Finding the pressure at which ScNbO4 (P-4m2) reaches a target lattice parameter c

The aim is to find the pressure at which ScNbO4 (P-4m2) has a lattice parameter c of 5.175 Å, within 0.007 Å. Each run is a PET-OMat-S calculation in UPET. Runs are possible at 0, 3, 6 and 9 GPa only.

At 0 GPa, the result is 5.262 Å.

The result so far is too high, and pressure usually shortens the lattice parameters. This points to 6 GPa. Result: 5.170 Å.

That meets the target of 5.175 Å. Search complete.

For exactly 5.175 Å, interpolation between the runs gives about 5.67 GPa.